Gap between filled and empty levels of Se (P3_221) as a function of share of Se replaced by Te

The aim is to find the share of Se replaced by Te at which the gap between filled and empty levels of Se (P3_221) reaches 0.431 eV, within 0.010 eV. Calculations with PBE+D3(BJ) in GPAW are used to answer this. Runs can be carried out at 0, 1.85, 3.7 and 5.56 %, and at no other settings.

At 3.7 %, the initial calculation yields 0.305 eV. The value is too low. Since one run alone does not indicate the direction, a second calculation follows at 1.85 %, yielding 0.394 eV. The last step moved in the right direction but not far enough. A run further on, at 0 %, gives 0.425 eV. With this value inside the tolerance, no further runs are needed.